Among 8 crystals that contain nitrogen, the one with an effective electron mass of 0.276 mₑ, within 0.007 mₑ, is sought. The effective electron mass is calculated for one candidate at a time, with BLYP in VASP. The crystal structures were relaxed beforehand with r2SCAN. This is a different method. Earlier work provides band gap for each candidate, as listed in the following table.

```json
[
  {"candidate": "SiGe3N4O2 (P1)", "band gap (eV)": 3.44},
  {"candidate": "Hf3N4 (Fd-3m)", "band gap (eV)": 0.96},
  {"candidate": "Hf2GeN4 (Imma)", "band gap (eV)": 1.02},
  {"candidate": "SiGe5N8 (Pm)", "band gap (eV)": 2.65},
  {"candidate": "HfGe2N4 (spinel)", "band gap (eV)": 2.47},
  {"candidate": "Sc3In2N5 (Immm)", "band gap (eV)": 1.07},
  {"candidate": "Ge3N4 (Fd-3m)", "band gap (eV)": 2.29},
  {"candidate": "Hf5GeN8 (R-3m)", "band gap (eV)": 0.71}
]
```

It has been found for crystals that contain nitrogen that, where the band gap is larger, the effective electron mass is mostly larger as well. This guides the search.

The search begins with HfGe2N4. It gives 0.701 mₑ. The result is too high. A smaller band gap is therefore sought. Hf5GeN8 is chosen (0.71 eV), and it gives 0.280 mₑ. This crystal meets the requirement. The search is finished after two runs.